Among 8 crystals that contain molybdenum, one with a volume per atom of 18.21 Å³ within 0.40 Å³ is sought. Candidates are calculated one after the other with GFN1-xTB using tblite. The table below gives the mean atomic mass of the candidates, known before the search begins.

| candidate | structure | mean atomic mass (u) |
|---|---|---|
| MoSe3 | Cmcm | 83.22 |
| NbWMo2S8 | P-6m2 | 60.43 |
| VWMo2S8 | Pmm2 | 56.93 |
| Ti4MoN5 | C2/m | 35.75 |
| TiV2MoN4 | P3m1 | 37.72 |
| TaW2MoS8 | P3m1 | 75.09 |
| Nb2Mo2SeS7 | P3m1 | 56.76 |
| Mo6PbS8 | R-3 | 69.29 |

Earlier results for crystals that contain molybdenum show that those with a higher mean atomic mass mostly also have a larger volume per atom. This tendency guides the choice of candidates here.

The first candidate is Ti4MoN5, with a volume per atom of 9.32 Å³.

Since the result falls short of the target, the next candidate is chosen with a higher mean atomic mass. This is TaW2MoS8, with a mean atomic mass of 75.09 u, and its calculation yields 17.12 Å³.

A linear estimate from the last two results puts the target near a mean atomic mass of 80.59 u. The closest remaining candidate is MoSe3 (83.22 u), which yields 23.37 Å³.

The guiding rule, applied to the results gathered so far, confines the mean atomic mass of the wanted crystal to the range from 75.09 u to 83.22 u. No candidate that remains untried lies in that range, and the search accordingly concludes after three runs. Of the crystals examined, TaW2MoS8 came closest, with 17.12 Å³.